Among 13 crystals that contain germanium, the search is for a crystal with a density of 10.2 g/cm³, allowing 0.3 g/cm³. Each candidate's density is computed in turn with r2SCAN in VASP.

As a guide, the following table gives the mean atomic mass of each crystal, already known.

```
candidate       structure  mean atomic mass (u)
Si5Ge4SnC2             Cm                    48
ScAuGe       half-Heusler                   105
Ti3Pt3Si2Ge         P-62m                    95
Si3GeC6                Cm                    23
Si2GeSnC2              Cm                    45
SiGe7               P-43m                    67
LaGe3          Cu3Au type                    89
Si4GePb              P3m1                    65
KCdGeO3F            P-6m2                    42
Hf3Cu4Ge2           P-62m                   104
TiGeO4             P2_1/c                    31
YTaGe2             Pmc2_1                   104
Si2GePb5               Cm                   146
```

Among crystals that contain germanium, previous calculations indicate that a higher mean atomic mass usually goes with a higher density. This trend informs which candidate to examine next.

1. The first candidate is Si3GeC6, whose density comes out as 3.9 g/cm³.
2. With the value below the target, Hf3Cu4Ge2 is chosen for its higher mean atomic mass of 104 u. Its result is 11.2 g/cm³.
3. A linear estimate from the last two results gives a mean atomic mass of about 93 u. Ti3Pt3Si2Ge is nearest among those left. Its mean atomic mass is 95 u, and it gives 10.4 g/cm³.

With this value close to 10.2 g/cm³, the search has found its crystal after three runs.